# The formation energy as a selection criterion for crystals of space group Pmc2_1

Target: a formation energy of -0.6798 eV/atom, within 0.1000 eV/atom, among 16 crystals of space group Pmc2_1. Method: LDA in SIESTA 5.4.2, one candidate per run. For each candidate, the table lists the mean nearest-neighbour distance obtained in earlier calculations.

| candidate | mean nearest-neighbour distance (Å) |
|---|---|
| TaVGe4 | 2.567 |
| NiPtSi2 | 2.302 |
| TaIrSi2 | 2.402 |
| VIrSi2 | 2.334 |
| Sn2SeS3 | 2.606 |
| InAlN2 | 1.944 |
| CdTiO3 | 1.988 |
| InAlSb2 | 2.687 |
| PdPtSi2 | 2.420 |
| GaInAsP | 2.417 |
| TiVO4 | 1.806 |
| PdPtSiGe | 2.452 |
| Sn2TeS3 | 2.645 |
| NiPtGe2 | 2.387 |
| AlInP2 | 2.400 |
| VMoGe4 | 2.546 |

A guide for the search comes from earlier results for crystals of space group Pmc2_1. Within this group, a larger mean nearest-neighbour distance mostly goes with a higher formation energy. Candidate 1 is GaInAsP, giving -0.2707 eV/atom. The result lies above the target, which points to a smaller mean nearest-neighbour distance. The next candidate is NiPtSi2, with 2.302 Å, and it gives -0.6401 eV/atom. This crystal is the one that was looked for, so the search ends here.